# A search over biaxial strain in the (0001) plane for a target density of FeNi (R-3m)

The question here is which biaxial strain in the (0001) plane gives FeNi (R-3m) a density of 8.41 g/cm³, within 0.01 g/cm³. We calculate the density with PET-OMat-S, using UPET 0.3.1. The calculations are possible at 0, +0.5, +1 and +1.5 % and at no other setting.

We start at 0 % and obtain 8.48 g/cm³. So far the result is too high. We know that stretching a crystal usually lowers its density. This points to +0.5 %, which yields 8.41 g/cm³. This meets the target of 8.41 g/cm³ within the tolerance, and the search finishes after two runs.